Tuning the lattice parameter a of Hf2SiC (R-3m) by varying the pressure

The task is to find the pressure at which Hf2SiC (R-3m) has a lattice parameter a of 3.295 Å, within 0.003 Å. The calculations are carried out with PBE in VASP. The set of available settings is limited to 0, 2, 4 and 8 GPa.

Starting at 4 GPa, we obtain 3.271 Å. At this stage the value is too low. We know that pressure usually shortens the lattice parameters, so we move to 0 GPa and obtain 3.297 Å. This is within the tolerance, so the search stops here. For exactly 3.295 Å, interpolation between the runs gives about 0.31 GPa.